At which pressure would the lattice parameter b of Hf2TiMoSi4 (Pmmm) come to 4.4477 Å, within 0.0100 Å? We answered this with PBE runs in VASP 6.6.1. Runs were possible only at 0, 4, 8, 12 and 16 GPa.

Starting at 4 GPa, we obtained 4.5205 Å. So far the value had been too high. As pressure usually shortens the lattice parameters, the search continued at 8 GPa, where the result was 4.4495 Å. This was within the tolerance, and the search ended after two runs.